### Finding the biaxial strain in the (0001) plane that gives MgZnHgS3 (P3m1) a chosen volume per atom

For MgZnHgS3 (P3m1), the question is which biaxial strain in the (0001) plane gives a volume per atom of 21.164 Å³ within 0.030 Å³. It is answered with LDA calculations, run in GPAW 26.7.0. The choice is limited to -2.4, -1.6, -0.8 and 0 %, since these are the only settings at which runs can be made.

The first run, at 0 %, gives 21.572 Å³. Here the value is too high, and stretching a crystal usually gives it more volume. This points to -1.6 % as the next setting, which yields 21.166 Å³. This is close enough to the target to fall within the tolerance, and the search finishes with two runs.